## Identification of a crystal of prescribed effective electron mass among crystals of three elements

Among 13 crystals of three elements, a crystal with an effective electron mass of 0.21 mₑ (tolerance 0.05 mₑ) is sought. Candidates are calculated one after the other with PBEsol using VASP. In the following table, the minimum direct gap known from earlier calculations is shown for each candidate.

```
candidate,structure,minimum direct gap (eV)
ZnSiO3,R3c,3.7
NaNbO3,R3m,3.2
La3YO6,Pm,3.9
Zn5SeS4,I-4m2,1.8
Ge2PbTe3,P-3m1,0.4
Mg2SnO3,P-3m1,0.9
In2PO5,P-1,2.5
CsBrF,I4/mmm,2.7
Zn3HgTe4,Amm2,0.5
K5Ba2Sb3,I4/mmm,0.6
Ga3AlN4,Pmm2,2.2
BeHgS2,P3m1,0.8
TaAgO3,cubic perovskite,2.1
```

In earlier results for crystals of three elements, the minimum direct gap and the effective electron mass mostly rise together: a larger minimum direct gap is accompanied by a larger effective electron mass. The choice of candidates follows this trend.

1. The search is begun with Zn3HgTe4, for which 0.05 mₑ is obtained.
2. The value falls short of the target. Next, Mg2SnO3 is chosen for its larger minimum direct gap (0.9 eV), and 0.44 mₑ is obtained.
3. A straight line through the last two results puts the target at a minimum direct gap of about 0.7 eV. Of the remaining candidates, K5Ba2Sb3 comes nearest (0.6 eV) and gives 0.17 mₑ.

Accordingly, K5Ba2Sb3 is the crystal sought, its value of 0.17 mₑ meeting the target of 0.21 mₑ.